To determine the share of As replaced by P at which GaAs (zinc blende) attains a density of 4.503 g/cm³, within 0.060 g/cm³, a series of LDA calculations was carried out in GPAW. Only the settings 0, 25, 50, 75 and 100 % can be examined, as the runs are restricted to these values.

The search begins at 0 %, where the value is 5.379 g/cm³. With the first run placed at one end of the range of settings and its result too high, the remaining candidates all lay on one side, and the following run, at 50 %, gave 4.814 g/cm³.

According to a linear estimate from the last two runs, the target lies near 78 %. At 75 %, the nearest setting available, the calculation yields 4.501 g/cm³. The target is thus reached at 75 %, where the calculation gives 4.501 g/cm³.